Which of these 9 crystals of space group P-42m has a lattice parameter a of 6.575 Å, within 0.080 Å? We find out by calculating one candidate after another with SevenNet-l3i5 in SevenNet 0.13.0. Each candidate with its mean atomic mass, which we already have:

```
candidate	mean atomic mass (u)
HfTi3O8	38
HfGe3O8	44
Si6SnC	37
TaCuAg2Te4	121
ZrHf3Se8	105
ScAl2GaN4	28
YAl2GaN4	34
Si6GeSn	45
Sc3In5N8	51
```

Among crystals of space group P-42m, a higher mean atomic mass has mostly gone with a larger lattice parameter a in earlier results, so the search uses that.

HfGe3O8 first. Its lattice parameter a is 4.738 Å.

The result is below the target, so we move to a higher mean atomic mass. TaCuAg2Te4 has 121 u and gives 6.544 Å.

This crystal meets the condition, and the search ends here.